Among 12 crystals of space group P3m1, a crystal is sought whose maximum zone-centre phonon frequency without LO shift lies within 20.0 cm⁻¹ of 631.2 cm⁻¹. The maximum zone-centre phonon frequency without LO shift is obtained candidate by candidate from PBE calculations in VASP 6.6.1. Each candidate's mean atomic mass, known beforehand, is given in the following table.

| candidate | mean atomic mass (u) |
|---|---|
| NbVN2 | 43.0 |
| Mg2ZnTe2S | 66.9 |
| YAl3Ga2N6 | 32.8 |
| Al2InP2N | 40.8 |
| AlInSbAs | 84.6 |
| Al3CuIr | 67.3 |
| ZnCd2HgS4 | 77.4 |
| Ga5InAs3P3 | 65.1 |
| ZnGeN2 | 41.5 |
| Pb6TeSe5 | 147.1 |
| Mg2Cd2TeS3 | 62.2 |
| TiHgN2 | 69.1 |

For crystals of space group P3m1, a higher mean atomic mass has mostly been accompanied by a lower maximum zone-centre phonon frequency without LO shift in earlier results. This relation is used to direct the search.

1. The first candidate is Ga5InAs3P3, whose maximum zone-centre phonon frequency without LO shift comes out as 360.0 cm⁻¹.
2. The last result is too low, so a crystal with a lower mean atomic mass was taken next: YAl3Ga2N6, with a mean atomic mass of 32.8 u. It gave 803.6 cm⁻¹.
3. From a linear estimate through the last two points, a mean atomic mass of about 45.4 u is expected to meet the target. NbVN2, with 43.0 u, lies closest, and it gave 628.7 cm⁻¹.

The result matches the target of 631.2 cm⁻¹, so this is the crystal that was looked for.